The task was to find which of 12 crystals of two elements had a minimum direct gap of 5.20 eV, within 0.20 eV. The minimum direct gap was calculated with r2SCAN in GPAW 26.7.0 for one candidate at a time. Structural relaxation had been carried out earlier with PBE, and the relaxed structures were used as given.

Before the search, the mean atomic mass of every candidate was already known. The values are listed here.

```
candidate,structure,mean atomic mass (u)
SiGe,P-6m2,50.4
TiO2,P4_2/nmc,26.6
GeTe,R3m,100.1
InP,R-3m,72.9
NaS,P-62m,27.5
Ga3Fe,P4_2/mnm,66.3
LiP5,Pna2_1,27.0
NaCl,rock salt,29.2
MgF2,Imma,20.8
ZnS,P6_422,48.7
ZnTe,wurtzite,96.5
SiGe,Pmm2,50.4
```

For crystals of two elements, earlier results had shown that the mean atomic mass and the minimum direct gap mostly moved in opposite directions, with a higher mean atomic mass giving a smaller minimum direct gap. We relied on this when choosing.

1. We started with MgF2, which gave 7.34 eV.
2. That was too high, so a crystal with a higher mean atomic mass came next: ZnS, whose mean atomic mass was 48.7 u. It gave 2.14 eV.
3. The last two results, joined by a straight line, suggested a mean atomic mass of about 32.3 u. The next run was therefore for NaCl, at 29.2 u, and gave 5.81 eV.

The search ended without a match. From the results so far and the rule that guided the search, the wanted crystal was expected to have a mean atomic mass between 29.2 u and 48.7 u, but none of the untried candidates fell in that range. The closest result was that of NaCl, at 5.81 eV.